**Screening of films that contain indium for a prescribed surface energy**

Among 10 films that contain indium, a crystal with a surface energy of 0.670 J/m² (tolerance 0.060 J/m²) is sought. Each candidate is calculated separately with PET-MAD-S 1.6 in UPET.

The candidates and their mean nearest-neighbour distance, as obtained in earlier calculations:

| candidate | crystal structure | film | mean nearest-neighbour distance (Å) |
|---|---|---|---|
| AlIn6(100) | C2/m | 5.8 Å | 3.0554 |
| InSb(100) | I-4m2 | 8.7 Å | 2.9711 |
| AlInSbAs(11-20) | P3m1 | 6.5 Å | 2.5290 |
| InAu2Bi(11-20) | P-6m2 | 4.4 Å | 2.7843 |
| InAlN2(010) | Pna2_1 | 13.3 Å | 1.9236 |
| In2S3(10-11) | R-3c | 5.5 Å | 2.4549 |
| Sc2InN3(100) | C2/m | 14.2 Å | 2.1981 |
| In3Sb2As(010) | Imm2 | 6.8 Å | 2.7120 |
| Al2Ga2InSb5(11-20) | R3m | 4.4 Å | 2.6343 |
| Al2In2As3P(010) | Cm | 8.2 Å | 2.4512 |

Among films that contain indium, a larger mean nearest-neighbour distance has mostly gone with a lower surface energy in earlier results. The next candidate is chosen on this basis.

Candidate 1: Al2Ga2InSb5(11-20). Calculated surface energy: 0.481 J/m². Since the value falls short of the target, the search moves to a smaller mean nearest-neighbour distance. AlInSbAs(11-20), at 2.5290 Å, gives 0.566 J/m². From a linear estimate, the target corresponds to a mean nearest-neighbour distance near 2.4002 Å. Al2In2As3P(010), with 2.4512 Å, is the nearest remaining choice and gives 0.656 J/m². Al2In2As3P(010) meets the target with 0.656 J/m². The search required three runs.